Among 13 single layers that contain sulfur, one is sought whose electron affinity equals 4.85 eV within 0.05 eV. Each candidate is calculated in turn with PBE in VASP. The following table summarizes the band gap of the candidates, as obtained in earlier calculations.

| candidate | band gap (eV) |
|---|---|
| Hf6TeSeS10 | 0.7 |
| HfPt2S6 | 1.6 |
| MnPtS4 | 0.7 |
| Zr2PtSe3S3 | 0.7 |
| SiGeSn2Se6S2 | 0.4 |
| Au2SO4 | 1.7 |
| Ga2In2TeS3 | 1.1 |
| BiSb3Te2Se2S2 | 1.0 |
| Zr3Se4S2 | 0.6 |
| Zr2Hf2TeSe3S4 | 0.4 |
| Ga2S3 | 0.6 |
| Bi2As2TeSe3S2 | 0.3 |
| Sn2Se3S | 0.8 |

The choice is guided by earlier results for single layers that contain sulfur, in which a larger band gap was mostly accompanied by a smaller electron affinity. Starting with Bi2As2TeSe3S2, the search obtains an electron affinity of 5.12 eV. This is too high, so the next candidate should have a larger band gap: Zr3Se4S2, with 0.6 eV. It gives 5.11 eV. Since the result is above the target, a crystal with a larger band gap is chosen next. This is Sn2Se3S, whose band gap is 0.8 eV, and its result is 5.26 eV. With Sn2Se3S, the result moves away from the target rather than toward it. The band gap is evidently not all that counts, and further candidates are needed. Because the last result is too high, the search moves to a crystal with a larger band gap, namely Ga2In2TeS3 (1.1 eV). The result is 4.42 eV. The last two results, joined by a straight line, indicate a band gap of about 0.9 eV. The next candidate is therefore BiSb3Te2Se2S2, whose band gap of 1.0 eV is closest, and the calculation gives 4.82 eV. This crystal meets the target of 4.85 eV within the tolerance, and the search ends after five runs.